## Pressure as a means of setting the band gap of SrO (rock salt)

Using VASP and r2SCAN, a series of runs was performed on SrO (rock salt) to locate the pressure at which its band gap equals 3.752 eV within 0.008 eV. Results can be obtained at 0, 5, 10 and 20 GPa, but not at intermediate or further settings.

The first run, at 10 GPa, gives 3.692 eV.

The value is too low. To establish which way to move, a further run is made at 20 GPa, with the result 3.584 eV.

According to a straight line through the last two values, the target should be met at roughly 4.4 GPa. The run at 5 GPa, the nearest setting available, gives 3.723 eV.

From a linear estimate based on the last two runs, about 1.9 GPa is expected to give the target. The calculation is therefore run at 0 GPa and returns 3.750 eV.

This value meets the target within the tolerance, and the search is therefore complete.